Aim: find which of 12 crystals of four elements reaches a mean nearest-neighbour distance of 2.739 Å, give or take 0.030 Å. Method MACE-MPA-0, program MACE, one crystal at a time. For all candidates the mean atomic mass is known beforehand, as listed here:

```
candidate              mean atomic mass (u)
AlIn6BN8 (P-42m)                         52
TaVBe2B2 (P-6m2)                         45
ZnSiBiSb (I2_12_12_1)                   106
GaInSbP (P222_1)                         84
TiNbAl2Co8 (R3m)                         56
CsRb5Br2O2 (I4/mmm)                      75
SrHf2PbSe6 (Amm2)                       113
Fe3Ni4Pd4Pt (Pmm2)                       85
CaMgHfGe2 (Cmmm)                         78
Ga4As2PN (R3m)                           59
Al5SbAsP3 (P1)                           42
K2ZrRuO6 (Fm-3m)                         37
```

Among crystals of four elements, a higher mean atomic mass has mostly gone with a larger mean nearest-neighbour distance in earlier results, so I let the mean atomic mass guide my choice. I begin with K2ZrRuO6 and get 2.148 Å. The result is too low. Next is Fe3Ni4Pd4Pt, with a mean atomic mass of 85 u, which is higher. It gives 2.598 Å. A straight line through the last two results puts the target at a mean atomic mass of about 100 u. Of the candidates left, ZnSiBiSb is nearest (106 u), and it gives 2.656 Å. That is below the target. I move to a higher mean atomic mass and take SrHf2PbSe6 (113 u), which gives 2.725 Å. That is the one. I stop here.